### Determination of the biaxial strain in the (0001) plane at which Sc3InN4 (R-3m) attains a specified density

This entry documents a search for the biaxial strain in the (0001) plane at which Sc3InN4 (R-3m) attains a density of 5.39 g/cm³ (tolerance 0.01 g/cm³), using PBE in VASP. Calculations are available only at the following settings: -0.8, 0, +0.8 and +1.6 %.

At 0 %, the initial calculation yields 5.33 g/cm³.

As stretching a crystal usually lowers its density, and the value obtained so far was too low, the search continued with -0.8 %. The result was 5.39 g/cm³. The search therefore ends, having required two runs in total.